The aim was to identify which of 10 crystals that contain hafnium had a formation energy of -0.73 eV/atom within 0.04 eV/atom. Candidates were calculated one after the other with r2SCAN+D3(BJ) in GPAW 26.7.0.

For all candidates, the mean atomic mass was available beforehand and is listed below.

```
candidate          mean atomic mass (u)
Hf2TeSe3 (P3m1)                     120
ZrHf3Se8 (C2/m)                     105
HfSnTe2Se2 (Pm)                     118
HfPt2TeSeS4 (Cm)                    100
Hf2TeSeS2 (P-1)                     105
ZrHfNb2Se8 (P2/m)                    91
HfSeS (Cm)                           97
HfSnCl8 (P2)                         58
HfSe2 (CdI2 type)                   112
ZrHfBr8 (P2)                         91
```

For crystals that contain hafnium, earlier results indicated that the formation energy was mostly higher when the mean atomic mass was higher. The choice of candidates followed this trend.

The first candidate was ZrHf3Se8, with a calculated formation energy of -1.57 eV/atom. The value lay below the target, and the search moved to a higher mean atomic mass. The candidate HfSnTe2Se2, with a mean atomic mass of 118 u, gave -0.74 eV/atom. The result met the target of -0.73 eV/atom within the tolerance, and this crystal was taken as the one sought.